Among 10 crystals of three elements, one with a shear modulus of 97.9 GPa within 4.0 GPa is sought. MACE-MPA-0 calculations in MACE 0.3.16 treat one candidate at a time.

Earlier calculations provide the mean nearest-neighbour distance for all candidates, as shown here.

```
candidate,structure,mean nearest-neighbour distance (Å)
TiRu2Ge,P4/mmm,2.6296
Co8Pd3Ir3,P3m1,2.5463
CsNa2As,Heusler,3.3388
IrSnO4,Cmmm,2.0202
Ta3Nb2C5,C2/m,2.2319
Sn4Se7S,R3m,2.7082
Ta5WN3,Cm,2.1418
Al5CoIr,Cm,2.5335
ZrWSi2,Pmc2_1,2.5068
Fe3CoNi8,C2/m,2.4973
```

Within crystals of three elements, earlier data link a larger mean nearest-neighbour distance with a lower shear modulus in most cases. This guides the choice, and the rule is not applied beyond crystals of three elements.

1. Sn4Se7S comes first and gives 19.5 GPa.
2. Below target, so a smaller mean nearest-neighbour distance is needed. Ta3Nb2C5, at 2.2319 Å, gives 202.5 GPa.
3. A straight line through the last two results puts the target at a mean nearest-neighbour distance of about 2.5041 Å. ZrWSi2 comes nearest among those left (2.5068 Å) and gives 56.8 GPa.
4. The last two results, joined by a straight line, point to a mean nearest-neighbour distance of about 2.4293 Å. Of the remaining crystals, Fe3CoNi8 (2.4973 Å) is nearest, with 101.1 GPa.

The search stops here, since this crystal meets the target. Total: four runs.